The aim was a density of states near the Fermi level of 0.722 states/eV per atom for Zr6FeTe2 (P-62m), to within 0.008 states/eV per atom, by adjusting the biaxial strain in the (0001) plane. The calculations used PBE in VASP. Runs are possible at -3, -1.5, 0, +1.5 and +3 % and at no other settings.

At 0 %, the calculation gives 0.820 states/eV per atom. That is too high, and a single run does not show which way to go, so the next run was at -3 %. It gave 1.053 states/eV per atom. A straight line through the last two runs reaches the target at about +1.3 %. The nearest available setting is +1.5 %, which gave 0.747 states/eV per atom. Since the previous step helped but did not suffice, +3 % was tried next and gave 0.726 states/eV per atom. This lies within the tolerance, so the search ends here.